We look for the pressure that brings the lattice parameter c of CuAuPd2Sn2 (P-3m1) to 5.514 Å (tolerance 0.006 Å), calculating with PET-OMat-S in UPET. The calculations can be run at 0, 2.5, 5, 7.5 and 10 GPa and at no other settings.

The search begins at 5 GPa, with a result of 5.527 Å. So far the result is too high. It is known that pressure usually shortens the lattice parameters, so 7.5 GPa is the next setting to try. It gives 5.495 Å. No setting reaches the target. 5 GPa and 7.5 GPa are neighbouring settings whose results bracket 5.514 Å, but neither lies within the tolerance. The closer one is 5 GPa, with 5.527 Å. A straight line between the two results reaches the target at about 6.0 GPa.